Question: at which biaxial strain in the (001) plane does the longitudinal speed of sound of BN (zinc blende) reach 16.46 km/s, within 0.04 km/s? I answer it with PBEsol calculations in Quantum ESPRESSO. Runs are possible at -2, -1, 0, +1 and +2 % only, so I have to work with those points.

Starting point: 0 %, giving 16.06 km/s. Too low, and the direction is unknown after one run. Second run at +2 %: 15.66 km/s. A straight line through the last two runs reaches the target at about -2.0 %. The nearest available setting is -2 %, which gives 16.44 km/s. The result matches the target of 16.46 km/s closely enough, so I end the search.